### Finding a crystal with a given transverse speed of sound among crystals of space group C2/m

Among 11 crystals of space group C2/m, the one with a transverse speed of sound of 2.992 km/s is to be found, to within 0.100 km/s. The candidates are calculated one at a time in VASP with PBEsol. From earlier calculations, the mean nearest-neighbour distance is already available for every candidate. These values are shown below.

```
candidate   mean nearest-neighbour distance (Å)
K4NiPdAs4                                  2.73
MgV2O6                                     1.74
Al2Ga2GeO8                                 1.85
YIn2Cu3O6                                  1.92
ZnIn                                       2.84
Li3In2CoO6                                 2.01
LiAsSe2                                    2.49
TiMoN2O2                                   1.85
Mg3ZnSe4                                   2.68
Li2AlGaO4                                  1.98
NbP2                                       2.45
```

From earlier results it is known that, for crystals of space group C2/m, the transverse speed of sound is mostly lower when the mean nearest-neighbour distance is larger. This rule, which is limited to crystals of space group C2/m, is followed here.

The calculation is first made for Li3In2CoO6, giving 3.147 km/s.

This result is too high, so a crystal with a larger mean nearest-neighbour distance is chosen next: NbP2, whose mean nearest-neighbour distance is 2.45 Å. It gives 4.483 km/s.

The rule of thumb does not hold for NbP2: its result has moved away from the target. Other factors besides mean nearest-neighbour distance must play a part, and the search is continued. A larger mean nearest-neighbour distance should bring the value down, so ZnIn is chosen, with 2.84 Å. Its result is 1.551 km/s.

If a straight line is drawn through the last two results, the target is expected at a mean nearest-neighbour distance of about 2.65 Å. The closest candidate left is Mg3ZnSe4 (2.68 Å), for which 2.980 km/s is obtained.

This crystal is therefore the one that was looked for, and the search is complete.